Sought: the thickness of a film with (101) faces at which FePt (P4/mmm) has a work function of 5.186 eV, within 0.010 eV. Calculated with PBEsol in VASP. Calculations can be run at 4.4, 6.5, 8.7 and 10.9 Å only.

At 8.7 Å the result is 5.145 eV. Too low, with no direction known from one run. A second run at 10.9 Å yields 5.184 eV. The result is within the tolerance, and the search stops.